# Rb6AlGaO6 (Cm): reaching a set mean nearest-neighbour distance by adjusting biaxial strain in the (001) plane

The question for Rb6AlGaO6 (Cm) is at which biaxial strain in the (001) plane its mean nearest-neighbour distance reaches 2.245 Å, within 0.001 Å. I am answering it with PBE calculations in VASP. For this question I am limited to the settings -3.6, -2.4, -1.2 and 0 %, and I cannot place runs between them.

My first calculation was at 0 %. The result is 2.252 Å. The value so far was too high. Since stretching a crystal usually moves its atoms apart, I moved to −1.2 %, on the side this points to, and obtained 2.245 Å. This meets the target within the tolerance, so I concluded the search after two runs.